Search among crystals that contain indium for a given band gap

Among 11 crystals that contain indium, a crystal with a band gap of 0.93 eV ± 0.03 eV is sought. Candidates are calculated one by one with G0W0@PBEsol in VASP. Lattice parameters and atomic positions come from an earlier relaxation with r2SCAN.

Each candidate is listed with its mean atomic mass, which is already known.

```
candidate	structure	mean atomic mass (u)
ScAlIn2N4	Cm	45
Ga2InBN4	P3m1	40
ScGaIn2N4	Cm	50
InCdS2Cl	P2/m	65
Y3AlInN5	Cm	48
AlInCu2O4	P2/m	42
AlGa2In3P6	Pm	58
InCuSi2O6	R3	33
ScAl2InN4	P2/m	34
Al2GaInSb4	Cm	91
AlInP2	Pmn2_1	51
```

Trend for crystals that contain indium from earlier results: higher mean atomic mass, mostly smaller band gap. The search follows this trend. Run 1: InCdS2Cl, band gap 1.43 eV. Too high. Moving to a higher mean atomic mass, Al2GaInSb4 (91 u) is calculated next and gives 0.94 eV. This is within the tolerance of the target, so this crystal is the one sought.